Calculations with PBEsol in VASP are used to find a pressure for NaCNO (R3m). At that setting, the maximum zone-centre phonon frequency without LO shift should equal 2352.84 cm⁻¹ within 4.00 cm⁻¹. Runs are possible at 0, 2, 4 and 8 GPa, and at no other setting.

The search starts at 0 GPa, which gives 2267.65 cm⁻¹. The value from the first run is too low. That run used the outermost setting, so nothing lies further in that direction. We therefore turn to 4 GPa, and obtain 2313.65 cm⁻¹. The last two runs define a straight line. It meets the target at roughly 7.4 GPa. The closest setting available is 8 GPa, with a result of 2350.17 cm⁻¹. That value falls within the tolerance, and the search stops here.